For BaZr2PbO6 (Pmm2), we look for the strain along [001] under uniaxial stress at which the uniaxial stress comes to 2.358 GPa within 0.300 GPa. All runs use PBEsol and are done in VASP. Runs can be done at -1.6, -0.8, +0.8 and +1.6 %, but not at any setting in between or beyond.

The first run, at -1.6 %, gives -3.521 GPa. The current result is too low. Given that more stretching needs more tensile stress, the setting -0.8 % is the sensible next step, and it yields -1.626 GPa.

A straight line through the last two runs reaches the target at about +0.88 %. The nearest available setting is +0.8 %, which gives 1.343 GPa. Drawing a straight line through the last two points puts the target near +1.35 %, so we run at +1.6 %, the closest setting available, and get 2.412 GPa. This result is close enough, so no further runs are needed.